The question is which strain along [111] under uniaxial stress gives GaSb (zinc blende) a minimum optical phonon frequency of 209.3 cm⁻¹, to within 0.6 cm⁻¹. I answered it with PET-OMAD-S calculations in UPET. Runs are only available at -3, -1.5, +1.5 and +3 %.

First run at -3 %, result 217.4 cm⁻¹. The value from the first run, at the edge of the available settings, is too high. That leaves one direction only, and +1.5 % gives 209.6 cm⁻¹. Close enough to 209.3 cm⁻¹, so that ends the search after two runs.